Calculations with r2SCAN in GPAW are used to find the share of Na replaced by K at which the band gap of Na3SbS4 (I-43m) comes to 2.48 eV, within 0.01 eV. The available runs cover 0, 33.3, 66.7 and 100 % and nothing in between.

The search opens at 66.7 %, where the result is 2.70 eV. That is too high, and a single run does not show which way to go, so a second run follows at 0 %. It gives 2.48 eV. This result falls inside the tolerance, and the search stops here.